Finding the biaxial strain in the (0001) plane at which Al2CoCu2 (R3m) reaches a target volume per atom

For Al2CoCu2 (R3m), a volume per atom of 12.886 Å³ is wanted, within 0.030 Å³. The biaxial strain in the (0001) plane that gives it is found from PET-OMat-S calculations in UPET. Available settings: -1, 0, +1 and +2 %. No other settings can be run.

The starting point is 0 %. There, 13.041 Å³ is found. -1 % is chosen next. The reason is that the current value is too high and stretching a crystal usually gives it more volume. The run at -1 % gives 12.870 Å³.

The tolerance is met, so no further runs are needed. For exactly 12.886 Å³, about -0.91 % would be needed. This is found by interpolation between the runs.